# Looking through crystals of space group P-3m1 for a set value of elastic constant C13

Which of these 13 crystals of space group P-3m1 reaches an elastic constant C13 of 33.1 GPa, within 5.0 GPa? We find out by running PET-MAD-S 1.6 in UPET on one candidate after another. From earlier calculations we already know the mean nearest-neighbour distance of each candidate:

```
candidate   mean nearest-neighbour distance (Å)
ScInN2                                   2.2708
CaCd2P2                                  2.6938
CaBe2N2                                  1.8698
SrCaCd4Sb4                               2.9649
Al6CuPt2                                 2.5271
TiV2C3                                   2.0958
Hf2VN3                                   2.1804
YGe2Pb2                                  2.8514
Ge3Se2S                                  2.7724
Ba2ZrHfSe6                               2.8545
InAu3Bi4                                 2.9388
TaNbN2                                   2.2027
Y2GaInSe6                                2.7650
```

Earlier results give a guide for crystals of space group P-3m1: when the mean nearest-neighbour distance is larger, the elastic constant C13 is mostly lower.

The first candidate is Ba2ZrHfSe6, and its elastic constant C13 comes out as 12.9 GPa.

Since the result is below the target, we pick CaCd2P2, with a smaller mean nearest-neighbour distance of 2.6938 Å. Result: 31.3 GPa.

So CaCd2P2 is our crystal, at 31.3 GPa, found after two runs.